The aim is to find, among 10 crystals that contain aluminium, a crystal whose effective hole mass is 0.36 mₑ within 0.03 mₑ. We use r2SCAN in VASP 6.6.1 and calculate one candidate at a time. Earlier calculations give the band gap for every candidate, as listed here.

| candidate | structure | band gap (eV) |
|---|---|---|
| La2LuAl3O9 | Cmmm | 3.840 |
| InAlN2 | Pna2_1 | 2.070 |
| AlInCdTe4 | I-4 | 1.785 |
| Sc3Al3GaB5N12 | P31m | 2.515 |
| Al5InSb5As | Cm | 0.960 |
| Al3Ga2In5As10 | Pm | 0.572 |
| Al2Ga3InAs5P | Cm | 1.122 |
| Al3GaP4 | Amm2 | 1.908 |
| AlGaIn4N6 | P3 | 0.799 |
| Al4PN3 | Cm | 0.802 |

Among crystals that contain aluminium, a larger band gap has in earlier results mostly gone with a larger effective hole mass, and we use this to pick the next candidate. The first candidate is La2LuAl3O9, and its effective hole mass comes out as 0.88 mₑ. Since the value is too high, we move to Al3GaP4, which has a smaller band gap (1.908 eV). The result is 0.32 mₑ. A linear estimate from the last two results places the target near a band gap of 2.046 eV. The closest remaining candidate is InAlN2, with 2.070 eV. It gives 0.56 mₑ. We did not find the crystal we were looking for. The results and the guiding rule narrow the band gap down to the range from 1.908 eV to 2.070 eV, yet no untried candidate on our list sits inside it. Of everything computed, Al3GaP4's value of 0.32 mₑ came closest.